### Finding the biaxial strain in the (0001) plane that gives GaInSe2 (R3m) a chosen maximum zone-centre phonon frequency without LO shift

At which biaxial strain in the (0001) plane does the maximum zone-centre phonon frequency without LO shift of GaInSe2 (R3m) reach 267 cm⁻¹, within 1 cm⁻¹? Calculations with PBE+D3(BJ) in VASP answer this. Results can be obtained at -2.4, -1.6, -0.8 and 0 % only.

The search begins at 0 %, which gives 263 cm⁻¹.

The first run used a setting at one end of the range. Its value was too low. Only settings on one side remain. The next run uses -0.8 %. It gives 267 cm⁻¹. The run at -0.8 % gives 267 cm⁻¹, which meets the target. The search took two runs.